Using PBEsol in VASP, we calculate the density of 10 crystals that contain niobium one at a time until one reaches 6.0 g/cm³, within 0.2 g/cm³.

What we know beforehand is the mean atomic mass of every candidate, listed here:

\begin{tabular}{lrr}
\hline
candidate & structure & mean atomic mass (u) \\
\hline
Ta2NbP3 & P-6 & 91 \\
TiNb3C2 & Cm & 58 \\
NbAg & Pmma & 100 \\
TaNb5N6 & Amm2 & 61 \\
NbSnPbC & P3m1 & 108 \\
ZrNbMoC2 & R3m & 61 \\
NbSi2C3 & I-4m2 & 31 \\
Ta2NbVO8 & Cmmm & 53 \\
Zr2TaNbSi4 & Pmmm & 71 \\
Nb2MoO8 & Cmm2 & 37 \\
\hline
\end{tabular}

To decide which candidate to try, we rely on earlier results for crystals that contain niobium, in which those with a higher mean atomic mass mostly also have a higher density. The first candidate is Ta2NbVO8, whose density comes out at 7.7 g/cm³. Since the result is above the target, we turn to a crystal with a lower mean atomic mass, namely NbSi2C3 (31 u). It gives 4.4 g/cm³. A straight line through the last two results puts the target at a mean atomic mass of about 42 u. Of the candidates left, Nb2MoO8 comes nearest with 37 u, and it gives 4.5 g/cm³. After three runs, the search stops without finding the crystal it was meant to find. The rule behind the search and the values obtained so far place the wanted mean atomic mass between 37 u and 53 u, but no remaining candidate has a mean atomic mass in that range. Of the crystals computed, Nb2MoO8 came closest, with 4.5 g/cm³.